Using PET-OMAD-S in UPET 0.3.1, we search for the share of Y replaced by Sc at which the maximum zone-centre vibration frequency of YNiBi (half-Heusler) equals 193.7 cm⁻¹ to within 3.0 cm⁻¹. The calculations, however, can be carried out only at 0, 25, 50, 75 and 100 %, so any answer has to come from among these settings.

At 75 %, the first calculation gives a value of 222.8 cm⁻¹. That lies above the target. With only one run we do not yet know which way to move, so we add a run at 25 %, which yields 203.0 cm⁻¹. A linear estimate from the last two runs places the target near 2 %. The nearest setting we can use is 0 %, and there the calculation gives 186.2 cm⁻¹. No available setting meets the target of 193.7 cm⁻¹. It lies between the results for 0 % and 25 %, which are neighbours, but both miss the tolerance. Of these, 0 % comes closest with 186.2 cm⁻¹, and linear interpolation places the target at about 11 %.